### A worked search: minimum direct gap across crystals of space group P4/mmm that contain nitrogen

We have 9 crystals of space group P4/mmm that contain nitrogen. We want one with a minimum direct gap of 0.37 eV, give or take 0.02 eV. Each candidate is calculated in turn, using r2SCAN in the unnamed code. Before we start, here is the volume per atom of each candidate, taken from earlier calculations.

| candidate | volume per atom (Å³) |
|---|---|
| Sc2AlN3 | 10.488 |
| YScN2 | 13.131 |
| YScAl2N4 | 11.091 |
| ScAlN2 | 10.008 |
| Sc2GaN3 | 10.819 |
| Sc2InN3 | 11.825 |
| Y2Sc5InN8 | 12.428 |
| Sr6SeCN2 | 25.247 |
| YAlN2 | 12.082 |

For crystals of space group P4/mmm that contain nitrogen, past results show a trend. When the volume per atom is larger, the minimum direct gap is mostly smaller. We let this guide the search.

1. We begin with Sc2InN3. Its calculated minimum direct gap is 0.76 eV.
2. Above the target, so the next candidate should have a larger volume per atom. Sr6SeCN2, at 25.247 Å³, gives 0.34 eV.
3. Since the value is too low, a crystal with a smaller volume per atom is chosen next. This is YScN2, with 13.131 Å³, and it gives 0.43 eV.

So far, nothing fits. Our rule, applied to the results, narrows the volume per atom to the range from 13.131 Å³ to 25.247 Å³. We have no untried crystal in that range. The best we found was Sr6SeCN2, at 0.34 eV.